**Finding the number of layers that gives SnSe (Pnma) a chosen band gap**

We want the number of layers at which SnSe (Pnma) has a band gap of 0.989 eV, within 0.010 eV. To find it, runs are made with LDA in SIESTA 5.4.2. The geometries were not relaxed with the method used here but beforehand with rev-vdW-DF2. A run may be requested at 1, 2, 3 and 4 layers, but not at any other setting.

We begin at 2 layers, which gives 0.814 eV. This is below the target. With only one result, the direction is not yet known, so a second run at 4 layers is needed. It yields 0.689 eV.

The direction was wrong, so we try 1 layer, on the opposite side. The result is 0.982 eV. This is within the tolerance of the target, and the search is complete.

All of the runs set out above are collected in the following table, in the order in which they were made.

| layers | band gap (eV) |
|---|---|
| 2 | 0.814 |
| 4 | 0.689 |
| 1 | 0.982 |